Using PBEsol in Quantum ESPRESSO 7.5, the formation energy of 10 crystals that contain cadmium is calculated one candidate at a time until one lies within 0.0500 eV/atom of −0.3343 eV/atom. Earlier calculations give the mean nearest-neighbour distance for every candidate, as shown in the following table.

\begin{tabular}{lrr}
\hline
candidate & structure & mean nearest-neighbour distance (Å) \\
\hline
Cd2SeS & R-3m & 2.74 \\
Cd5SeS4 & I-4m2 & 2.54 \\
CdPbTe2 & P-4m2 & 2.90 \\
Ga2CdO4 & spinel & 2.03 \\
Cd2HgS3 & P3m1 & 2.53 \\
Cd5Se2S3 & R3m & 2.55 \\
ZnCdF4 & Cmmm & 2.06 \\
CdTe & zinc blende & 2.82 \\
MgCdTeS & P3m1 & 2.55 \\
AlCdCuHgSe4 & I-4 & 2.46 \\
\hline
\end{tabular}

Among crystals that contain cadmium, a larger mean nearest-neighbour distance has mostly gone with a higher formation energy in earlier results, and the search uses this as a guide.

1. For the first candidate, Cd2SeS, the formation energy comes out as −0.4957 eV/atom.
2. Below the target, the search moves to a larger mean nearest-neighbour distance and takes CdTe (2.82 Å). This gives −0.3690 eV/atom.

This result lies within the tolerance, so this crystal is the one looked for.